## Finding the share of As replaced by P at which AlGaIn2As4 (Cm) reaches a target longitudinal speed of sound

Calculations with PET-OMAD-S in UPET 0.3.1 are used to find the share of As replaced by P at which the longitudinal speed of sound of AlGaIn2As4 (Cm) equals 4.36 km/s within 0.05 km/s. The available settings are 0, 25, 75 and 100 %. No other setting can be run.

A first run at 25 % yields 4.57 km/s. Since the result is too high and a single run says nothing about direction, 100 % is tried next. The result is 5.37 km/s.

A linear estimate puts the target at roughly 5 %, so the next run is at 0 %, the closest setting. It gives 4.36 km/s. Since the result is within the tolerance, the search ends.